To find the pressure at which Nb (bcc) has a Fermi velocity of 5.84 ×10⁵ m/s (within 0.02 ×10⁵ m/s), I did a series of WC runs with FLEUR. Bear in mind that the structures were relaxed with a different method, PBEsol, before these runs. We can run at 0, 3, 6 and 12 GPa, but not at anything in between or beyond those.

The first run, at 12 GPa, gave 5.98 ×10⁵ m/s.

The first run used a setting at one end of the range, and its result was too high. That leaves only the settings on one side, so I tried 6 GPa next, which gave 5.84 ×10⁵ m/s. That falls within the tolerance, so no further runs were needed.